**Searching among crystals of space group P-6 for a target mean nearest-neighbour distance**

The task is to find, among 13 crystals of space group P-6, a crystal with a mean nearest-neighbour distance of 1.9783 Å, within 0.0400 Å. Candidates are calculated one after another with LAK in VASP 6.6.1.

The mean atomic mass is already known for each candidate and is listed below.

| candidate | mean atomic mass (u) |
|---|---|
| LuYH6O6 | 26 |
| Ta5NbN6 | 90 |
| Ta2VN3 | 76 |
| NbV2N3 | 39 |
| YInH6O6 | 22 |
| YScH6O6 | 17 |
| ZrWN2 | 76 |
| Zr6FeTeS | 85 |
| HfWN2 | 98 |
| LaYH6O6 | 24 |
| Ta2NbN3 | 83 |
| NbMo2N3 | 54 |
| Zr2NbN3 | 53 |

The choice is guided by earlier results for crystals of space group P-6, which show that those with a higher mean atomic mass mostly have a larger mean nearest-neighbour distance.

We begin with ZrWN2, which gives 2.1176 Å. Since the value lies above the target, NbMo2N3 follows, with its lower mean atomic mass of 54 u. It yields 2.0508 Å. From the last two results, a linear estimate places the target near a mean atomic mass of 30 u. LuYH6O6, with 26 u, is the nearest candidate left and gives 1.1697 Å. A linear estimate from the last two results suggests a mean atomic mass of about 52 u. The closest remaining candidate is Zr2NbN3, at 53 u, which yields 2.2066 Å. The last two results indicate, by a linear estimate, a mean atomic mass of roughly 47 u. Among those left, NbV2N3 with 39 u is nearest, and its result is 1.9762 Å. With this value the target of 1.9783 Å is met within the tolerance, and this crystal is taken as the one sought.